For CdTe (P3_121), the thickness of a film with (10-10) faces yielding a band gap of 0.605 eV to within 0.005 eV is sought. PBEsol calculations with GPAW 26.7.0 are used for this purpose. The accessible settings were limited to 5.2, 9.1, 13.1 and 17 Å, and no intermediate values were considered.

An initial run at 5.2 Å yields 0.627 eV. The value from the first run at an extreme setting was found to be too high, which left settings on one side only. 9.1 Å was taken next and gave 0.602 eV. With this value, the target of 0.605 eV is reached within the tolerance after two runs, and the search was stopped.